## Finding the biaxial strain in the (001) plane that gives RbMg4ScAs4 (P2/m) a chosen density

This section describes how I searched for the biaxial strain in the (001) plane at which the density of RbMg4ScAs4 (P2/m) equals 3.701 g/cm³ within 0.007 g/cm³, with calculations at the PBEsol level in VASP. Only 0, +1, +2 and +3 % can be used as settings.

The first run, at 0 %, gives 3.754 g/cm³.

I found the value to be too high. As stretching a crystal usually lowers its density, the next setting to try was +1 %, and it gave 3.704 g/cm³. The value is within the tolerance, so the search was complete after two runs.